## Search over biaxial strain in the (001) plane for a given strain normal to the plane of Au (fcc)

For Au (fcc), we look for the biaxial strain in the (001) plane at which the strain normal to the plane equals 1.318 % within a tolerance of 0.200 %. The answer is found by running LDA calculations in Quantum ESPRESSO 7.5 at several settings. The settings available for runs are -1, -0.5, +0.5 and +1 %, and each run uses exactly one of them.

At -1 %, the starting point, the calculation yields 1.798 %.

The value so far was too high, and since a crystal that is stretched in a plane usually gets thinner across it, the search moved to +0.5 %, which gave -1.038 %.

The target now lies between the results at -1 % and +0.5 %, so the next run is at -0.5 %, between the two, and gives 0.962 %.

Although the target of 1.318 % lies between the results of -1 % and -0.5 %, which are neighbours among the available settings, neither result is within the tolerance, so no setting was found. Of the two, -0.5 % is closer, at 0.962 %, and a straight line through both results reaches the target near -0.71 %.